At what biaxial strain in the (001) plane does the band gap of GaAl3N4 (Cm) come to 4.179 eV, within a tolerance of 0.010 eV? Calculations with r2SCAN in VASP are used to find out. Atomic positions and cells were taken from a prior relaxation with PBEsol. For this question the available runs cover -1, -0.5, 0, +0.5 and +1 % only.

The search begins at 0 %, where the result is 4.090 eV.
That falls short of the target, but one run alone does not reveal the direction to take. A second run at −0.5 % yields 4.139 eV.
A straight line through the last two runs reaches the target at about −0.91 %. The nearest available setting is −1 %, which gives 4.178 eV.
This result lies within the tolerance, and the search ends.